## Target volume per atom of CaNiSi2O6 (C2/c): scan over strain along [001] under uniaxial stress

The volume per atom of CaNiSi2O6 (C2/c) was to be brought to 11.297 Å³, within 0.010 Å³, by choice of the strain along [001] under uniaxial stress. The runs used rigid-ion Morse in LAMMPS 22 Jul 2025. No runs were possible between or beyond the listed settings, which were -2, -1, 0, +1 and +2 %.

At -2 %, the first run gave 11.018 Å³. So far the value had been too low. It is known that stretching a crystal usually gives it more volume. On that basis -1 % was chosen next, and it gave 11.085 Å³. A linear estimate from the last two runs put the target at about +2.2 %. The run was made at +2 %, the nearest available, and gave 11.297 Å³. This was within the tolerance, and the search ended after three runs.